A crystal is sought among 13 crystals of space group Pmmm whose volume per atom lies within 0.700 Å³ of 12.499 Å³. The candidates are calculated in turn with PBE, run in VASP.

The search is guided by the mean atomic mass, which is known for all candidates:

| candidate | mean atomic mass (u) |
|---|---|
| Ta3NbC4 | 85 |
| HfTaNb2Si4 | 82 |
| CaZrIn10Rh2 | 106 |
| HfTiWMoO8 | 53 |
| La2In3Sn2Pb | 133 |
| CoCu2Ag | 73 |
| Cs2Sn2Br3Cl3 | 85 |
| Ti2TaVSi4 | 55 |
| TiZnNi2 | 58 |
| Hf3Ti5N8 | 55 |
| ZnGaCuSb2 | 88 |
| Zr2TiVSi4 | 49 |
| TiNbGe2 | 72 |

For crystals of space group Pmmm, earlier results indicate that a higher mean atomic mass mostly goes with a larger volume per atom. The search uses this relation.

The search begins with Hf3Ti5N8, and the result is 10.507 Å³. A candidate with a higher mean atomic mass should bring the value up. The next one is TiZnNi2, whose mean atomic mass is 58 u, and it gives 12.941 Å³. This crystal is the one sought, and the search ends.